To see where the Fermi velocity of CuRh (Cmmm) comes to 3.52 ×10⁵ m/s within 0.01 ×10⁵ m/s, I varied the pressure and calculated each case with WC in GPAW 26.7.0. The structures themselves come from an earlier relaxation with r2SCAN. Of all the settings, only 0, 3, 6 and 12 GPa are open to me for runs.

My first run, at 0 GPa, gave 3.48 ×10⁵ m/s. The value from my first run was too low, and that run had used the last setting available in that direction. That left one side only, so I tried 3 GPa and got 3.52 ×10⁵ m/s. That falls within the tolerance, so I did not need further runs. It took two runs in all.